**Band gap of crystals of three elements and selection of a candidate**

Among 13 crystals of three elements, a crystal with a band gap of 4.225 eV ± 0.200 eV is sought. Candidates are calculated one after another using VASP at the revPBE+D3(BJ) level. These calculations start from structures relaxed with a different method, PBEsol. The candidates and their previously known mean atomic masses are as follows.

| candidate | structure | mean atomic mass (u) |
|---|---|---|
| AlGa2As3 | Pm | 65.20 |
| Ga2SeS | Pmn2_1 | 62.62 |
| SiGeO4 | C222_1 | 27.45 |
| Al5Cu3Ag2 | C2/m | 54.13 |
| LiLaIn6 | P4/mmm | 104.35 |
| MgZnO2 | R3m | 30.42 |
| AlGa2N3 | Pm | 34.74 |
| Ba3SrTe4 | Pm-3m | 126.25 |
| GaInP2 | P3m1 | 61.62 |
| SiGeO4 | C2 | 27.45 |
| ZnCd2Te3 | Cm | 112.17 |
| AlAuTe2 | R3m | 119.79 |
| Ga4Sn3Pb | I-42m | 105.28 |

Earlier results for crystals of three elements show that those with a higher mean atomic mass mostly have a smaller band gap. This is used to guide the choice of candidates.

Ga4Sn3Pb was calculated first and yielded 0.000 eV.

As the last result is too low, SiGeO4 (C222_1), with a lower mean atomic mass (27.45 u), was calculated next and gave 4.326 eV.

This crystal reproduces 4.225 eV within the tolerance and is therefore the one that was looked for.